The aim is to locate the pressure for which Fe7Co4Ni3 (P4/mmm) has a volume per atom of 11.0 Å³, accurate to 0.1 Å³, and UPET 0.3.1 calculations at the PET-OMat-S level serve this purpose. In practice this question can only be addressed at 0, 4, 8 and 16 GPa, since these are the only settings at which runs are possible.

The first run, at 8 GPa, gives 10.7 Å³.
The result so far was too low, and since pressure lowers the volume per atom, the next run used 0 GPa, which gave 11.5 Å³.
On a linear estimate the target lies at about 5.0 GPa, and at 4 GPa, the nearest setting available, one obtains 11.0 Å³.
The result is therefore close enough to the target, and the search concluded after three runs.